For TiSi3O8 (P3m1), we look for the share of Si replaced by Sn that brings the volume per atom to 24.11 Å³, allowing a tolerance of 0.40 Å³. Each run is a rigid-ion Morse calculation in LAMMPS. We are restricted here to a fixed set of settings, namely 0, 33.3, 66.7 and 100 %.

Our starting point is 100 %. There the result is 27.45 Å³.

Too high at the first, end-of-range setting. That leaves settings on one side only. The next, 66.7 %, gives 24.22 Å³.

That lies close enough to the target of 24.11 Å³, and the search is complete after two runs.